The aim here is to find which of 16 crystals that contain oxygen has a band gap of 3.03 eV within 0.20 eV, calculating the band gap with vdW-DF-C09 in SIESTA for one candidate at a time. Previous calculations supply the formation energy for all candidates, listed in the table that follows.

| candidate | formation energy (eV/atom) |
|---|---|
| Zr2GeO6 (C222) | -2.7260 |
| SrZrSnPbO6 (P4/mmm) | -2.5812 |
| Ba2TiSnO6 (Fm-3m) | -2.9971 |
| CdNiO4 (Amm2) | -0.6641 |
| Ca3NbVO8 (Cm) | -3.1182 |
| SrHfO3 (I4/mcm) | -3.8077 |
| InSi2SbO8 (I-4m2) | -2.0152 |
| SrCoO3 (cubic perovskite) | -2.1717 |
| YIO (P4/nmm) | -3.1673 |
| ZnSn5O6 (P4mm) | -1.4663 |
| Ca2TiSnO6 (P4/mmm) | -2.8715 |
| MgGa2SiO6 (P-6m2) | -2.1854 |
| BaBiO3 (R-3) | -2.1406 |
| Si2CO6 (C2) | -2.2015 |
| NaTi2BiO6 (P4/mmm) | -2.6713 |
| MgZn3Ge2O8 (R-3m) | -1.9027 |

Since earlier results for crystals that contain oxygen mostly pair a higher formation energy with a smaller band gap, candidates were chosen with this in mind.

The first calculation, for SrZrSnPbO6, gives a band gap of 1.55 eV. As the result falls short of the target, YIO, with a lower formation energy of -3.1673 eV/atom, is calculated next and gives 3.30 eV. A straight line through the last two results puts the target at a formation energy of about -3.0769 eV/atom. Of the candidates left, Ca3NbVO8 comes nearest, at -3.1182 eV/atom, and it gives 3.51 eV. That Ca3NbVO8 moves the result away from the target shows that the formation energy is not the only factor at work, and the search carries on. Since the result lies above the target, the next candidate has a higher formation energy. It is Ca2TiSnO6, at -2.8715 eV/atom, and it gives 3.01 eV. The value is close enough to 3.03 eV to identify this crystal as the one sought, after four runs.